The pressure required for a set change in volume per atom in Sr2ZrNbO6 (P4/mmm)

For Sr2ZrNbO6 (P4/mmm), the change in volume per atom depends on the pressure. Using PBE in the unnamed plane-wave code, we search for the pressure that gives -3.096 %, within 0.200 %. Consider only 1.5, 3, 4.5 and 6 GPa, since runs at any other setting are not possible here.

At 6 GPa, the calculation yields -3.392 %. The first value is too low, and it was obtained at an end of the range. Only one direction is left. Setting 4.5 GPa gives -2.601 %. The target -3.096 % is bracketed by the adjacent settings 4.5 GPa and 6 GPa, but no setting gives a result within the tolerance. Of the two, 6 GPa is closer, at -3.392 %. A linear estimate places the target at about 5.4 GPa.